The aim is to find the strain along [1-100] under uniaxial stress at which the volume per atom of TiCoSi (P-62m) reaches 12.87 Å³, to within 0.01 Å³. The volume per atom is calculated with MACE-MPA-0 in MACE. Calculations are available only at the following settings: -3, -2, -1 and 0 %.

The search begins at 0 %, which gives 12.94 Å³.

It is known that stretching a crystal usually gives it more volume. With the current value too high, the next run therefore uses −1 % and returns 12.90 Å³.

Drawing a straight line through the last two results gives about −1.8 % for the target. The run is made at −2 %, the nearest available setting, and yields 12.87 Å³.

The search ends at −2 %, where the value of 12.87 Å³ meets the target of 12.87 Å³.